The question here is at which thickness of a film with (110) faces the band gap of RbH (rock salt) reaches 3.09 eV, within 0.01 eV. We answer it with HSE06@PBE calculations in GPAW 26.7.0. Structural relaxation was done beforehand with PBEsol. We can run the calculation at 6.3, 8.4, 10.5 and 12.6 Å, and at no other setting.

At 8.4 Å, the first calculation gives 3.06 eV. The value is below the target. With only one point we cannot tell the direction, so we try 12.6 Å next and get 3.11 eV. The target is now bracketed by 8.4 Å and 12.6 Å. A run at 10.5 Å, in between, gives 3.09 eV. The result lies within the tolerance, which completes the search after three runs.

The table below lists all of the runs described above, in the order in which they were made.

| thickness (Å) | band gap (eV) |
|---|---|
| 8.4 | 3.06 |
| 12.6 | 3.11 |
| 10.5 | 3.09 |